The question in this section is which of 14 crystals that contain aluminium has a minimum direct gap of 3.33 eV, to within 0.10 eV. The minimum direct gap was calculated one candidate at a time with LDA in VASP 6.6.1. Values of the volume per atom from earlier calculations are available for all the candidates and are listed in the table.

| candidate | structure | volume per atom (Å³) |
|---|---|---|
| ScAlGa2Se6 | R3 | 21.230 |
| AlBP2 | P3m1 | 15.546 |
| Al2SeS | R3m | 22.429 |
| Al3Sb2P | I-4m2 | 25.623 |
| AlGa2InP4 | Cm | 20.990 |
| Ta3Al3N8 | P-6 | 13.676 |
| LaScAl2O6 | R32 | 9.950 |
| MgHfAl2O6 | R32 | 9.106 |
| AlIn2N3 | P-3m1 | 10.895 |
| AlIn3As4 | Cm | 26.103 |
| Al2CoO4 | spinel | 9.175 |
| Al2GaAs3 | I-4m2 | 22.370 |
| YAlO3 | P3m1 | 11.402 |
| AlGa6InAs6P2 | Cm | 22.168 |

In earlier results for crystals that contain aluminium, the volume per atom and the minimum direct gap mostly move in opposite directions, with a larger volume per atom going with a smaller minimum direct gap, and this guided the choice.

First, LaScAl2O6 was calculated, and the result is 3.80 eV.

Since the result is too high, I moved to YAlO3, whose volume per atom is larger at 11.402 Å³, and this gives 3.26 eV.

Since this is within the tolerance, the search ended here with the crystal that was being looked for, having needed two runs.